The question considered here is which strain along [100] under uniaxial stress gives Fe3P2O10 (C2/m) a volume per atom of 11.525 Å³, to within 0.010 Å³. It is answered with PBE calculations carried out in VASP. The set of settings at which calculations were possible is limited to -1, 0, +1 and +2 %.

The search begins at 0 %, where the value obtained is 11.590 Å³. The search has so far produced a value that is too high. As stretching a crystal usually gives it more volume, the next run is made at -1 %, which returns 11.520 Å³. The result is therefore within the tolerance, and the search concludes.